There are 16 films that contain arsenic to choose from. We want one with an electron affinity of 4.71 eV, give or take 0.04 eV. We calculate one candidate at a time with LDA in the unnamed code. The table below lists the band gap of each candidate. These values come from earlier calculations.

| candidate | crystal structure | film | band gap (eV) |
|---|---|---|---|
| Ga2BiAs(11-20) | R3m | 4.2 Å | 1.04 |
| Al2Ga2As3P(11-20) | R3m | 5.9 Å | 0.20 |
| In3Sb2As(110) | – | 14 Å, As at the surface | 0.39 |
| Ga2SbAs(11-20) | – | 8 Å, As at the surface | 1.14 |
| Hg2AsI(11-20) | R3m | 4.4 Å | 1.98 |
| Ga5AsP2N2(11-20) | R3m | 5.4 Å | 0.68 |
| In3AsP2(11-20) | P3m1 | 8.3 Å | 1.08 |
| NaYAsBr(11-20) | R3m | 16.5 Å | 1.46 |
| GaInSbAs(11-20) | R3m | 4.3 Å | 1.29 |
| Ga2In3As2P3(010) | Imm2 | 8.1 Å | 0.88 |
| AlGaBiAs(11-20) | R3m | 10.5 Å | 0.28 |
| Ga3AsP2(11-20) | P3m1 | 3.9 Å | 1.62 |
| AlAs(10-10) | wurtzite | 6.9 Å | 1.52 |
| In4As3N(11-20) | R3m | 10.2 Å | 0.34 |
| Ga2AsP(11-20) | R3m | 3.9 Å | 1.57 |
| Zn2AsBr(11-20) | R3m | 8.1 Å | 1.14 |

Among films that contain arsenic, a larger band gap mostly goes with a smaller electron affinity. This is known from earlier results. It guided my choice. We start with Ga2BiAs(11-20). The result is 3.93 eV. The value is too low, so the next crystal needs a smaller band gap. We try Al2Ga2As3P(11-20) (0.20 eV) and get 5.25 eV. A linear estimate from the last two results gives a band gap of about 0.54 eV. Ga5AsP2N2(11-20) is the closest of the remaining candidates, with 0.68 eV. It gives 4.71 eV. This is within the tolerance of the target. So this is the crystal we were looking for.